## Matching a set ionisation energy among films that contain selenium

Among 9 films that contain selenium, one with an ionisation energy of 6.91 eV, within 0.06 eV, is sought. Each candidate gets its own PBE0@PBE calculation in GPAW. Relaxation was done separately, with PBEsol, ahead of these calculations. Known band gap of the candidates, taken from earlier calculations:

```
candidate        crystal structure                    film  band gap (eV)
Cd4Se3S(10-10)                   –  15 Å, S at the surface           2.57
MgZn2Te2Se(100)               Imm2                   4.3 Å           4.02
Pb3Te2Se(110)               I4/mmm                   6.3 Å           2.04
SnPbSeS(11-20)                 R3m                   4.2 Å           2.57
Cd2SeS(11-20)                 P3m1                   8.4 Å           3.29
Na3SbSe4(001)                I-43m                  18.5 Å           2.68
ZnSe(11-20)               wurtzite                   7.9 Å           3.91
Zr3Se2O4(001)                    –  8 Å, Se at the surface           2.57
BeCdSeS(11-20)                 R3m                   7.7 Å           3.97
```

In films that contain selenium, band gap is a useful guide, since earlier results mostly pair a larger band gap with a higher ionisation energy.

A first calculation for Na3SbSe4(001) gives 6.63 eV. Since the value is too low, ZnSe(11-20) is tried next for its larger band gap of 3.91 eV. It gives 6.92 eV. Found after two runs: this crystal is within the tolerance of the target value.